To find which of 10 crystals of four elements has a maximum zone-centre phonon frequency without LO shift of 879.7 cm⁻¹ within 40.0 cm⁻¹, candidates are calculated one at a time with PET-MAD-S 1.6 in UPET 0.3.1.

The following values of mean nearest-neighbour distance come from earlier calculations on the candidates.

```
candidate   structure  mean nearest-neighbour distance (Å)
MgSnPbSe3        P3m1                                2.907
ZrAg2WO6          R-3                                2.032
MgInP2C2         Pmm2                                1.955
K3BiSbCl9        P3m1                                2.766
Si5Ge4SnC2         Cm                                2.128
SrHfBiSb          R3m                                3.052
Nb2Al2CN3        Cmmm                                2.131
Zr2NbMo2C5     I4/mmm                                2.210
Y2Al3BN6           Cm                                1.831
BaLaAuSi3        Amm2                                2.699
```

Earlier results for crystals of four elements show that those with a larger mean nearest-neighbour distance mostly have a lower maximum zone-centre phonon frequency without LO shift. This guides the choice of the next candidate.

1. For the first candidate, MgSnPbSe3, the result is 235.0 cm⁻¹.
2. Too low, so Nb2Al2CN3 is tried next, with a smaller mean nearest-neighbour distance of 2.131 Å. Its result is 762.5 cm⁻¹.
3. A linear estimate places the target at a mean nearest-neighbour distance of about 1.959 Å. The nearest candidate still available is MgInP2C2, with 1.955 Å, and its result is 1179.8 cm⁻¹.
4. Joining the last two results with a straight line points to a mean nearest-neighbour distance of roughly 2.082 Å. Of those left, Si5Ge4SnC2, at 2.128 Å, is nearest. It gives 709.3 cm⁻¹.
5. By a linear estimate from the last two results, the target lies near a mean nearest-neighbour distance of 2.065 Å. The closest remaining candidate is ZrAg2WO6 (2.032 Å), which gives 868.8 cm⁻¹.

This is the crystal the search was looking for, found after five runs.